## Finding a crystal with a set surface energy among films that contain thorium

Which of 12 films that contain thorium has a surface energy of 1.62 J/m², to within 0.04 J/m²? We calculate the surface energy with r2SCAN in the unnamed plane-wave code, one candidate at a time.

We start from values of mean nearest-neighbour distance that were already calculated for every candidate:

\begin{tabular}{lrrr}
\hline
candidate & crystal structure & film & mean nearest-neighbour distance (Å) \\
\hline
Th2Al(101) & I4/mcm & 13.5 Å & 3.065 \\
ThCu2(11-20) & P6/mmm & 10.8 Å & 2.657 \\
ThOs2Si2(100) & I4/mmm & 8.4 Å & 2.506 \\
ThPt2Si2(100) & P4/nmm & 6.4 Å & 2.554 \\
ThRh2Si2(100) & I4/mmm & 4.1 Å & 2.438 \\
ThNi2P2(100) & P4/nmm & 8.1 Å & 2.365 \\
ThCd2(11-20) & P6/mmm & 12.6 Å & 3.066 \\
ThPb(11-20) & R-3m & 7.0 Å & 3.309 \\
ThSO(100) & P4/nmm & 5.9 Å & 2.474 \\
Th3Na(111) & Cu3Au type & 11.4 Å & 3.414 \\
ThGaSi(100) & I-4m2 & 4.2 Å & 2.625 \\
Th3Si2(101) & P4/mbm & 5.4 Å & 2.768 \\
\hline
\end{tabular}

To choose the next candidate, we use a trend seen in earlier results for films that contain thorium: where the mean nearest-neighbour distance is larger, the surface energy is mostly lower.

1. First we calculate Th3Na(111) and find 0.83 J/m².
2. The value lies below the target. Moving to a smaller mean nearest-neighbour distance, we calculate Th3Si2(101), whose mean nearest-neighbour distance is 2.768 Å, and get 1.56 J/m².
3. Joining the last two results by a straight line, we expect the target at a mean nearest-neighbour distance near 2.715 Å. The closest remaining candidate is ThCu2(11-20) (2.657 Å), which gives 1.62 J/m².

This value is within the tolerance, so this crystal is the one we wanted.